We search 8 crystals of space group P4/nmm for one with a minimum direct gap of 0.614 eV to within 0.060 eV, running LDA calculations in FLEUR one candidate at a time. The geometries used here come from an earlier relaxation with r2SCAN+D3(BJ). Below, each candidate is listed with its mean atomic mass, which we already know.

```
candidate	mean atomic mass (u)
BiClO	87
Bi2Te2O	138
ZnSnO2	54
CdSnO2	66
BiBrO	102
CuI	95
Bi2Se2O	118
MgSnO2	44
```

For crystals of space group P4/nmm, earlier results suggest a simple guide: a higher mean atomic mass usually comes with a smaller minimum direct gap. The first candidate is ZnSnO2, with a minimum direct gap of 1.456 eV. Too high. We move to BiClO, whose mean atomic mass is higher at 87 u, and get 2.839 eV. The result for BiClO moved away from the target, against the rule of thumb, so the mean atomic mass is not all that counts. The search goes on. We need to come down, so we try a higher mean atomic mass: Bi2Te2O at 138 u, which gives 0.645 eV. With this result within the tolerance, we have found our crystal after three runs in total.